The task is to find the biaxial strain in the (11-20) plane at which CdTe (wurtzite) has a mean nearest-neighbour distance of 2.7772 Å. A result within 0.0020 Å counts. We use PBEsol in GPAW. Keep in mind that we cannot pick any setting we like. Runs exist for -2, -1, 0, +1 and +2 % and nothing else.

We start at 0 %. The result is 2.8009 Å. So far the value is too high. Since stretching a crystal usually moves its atoms apart, the search moves to −2 %. That run gives 2.7780 Å. This is close enough to the target of 2.7772 Å. We stop here.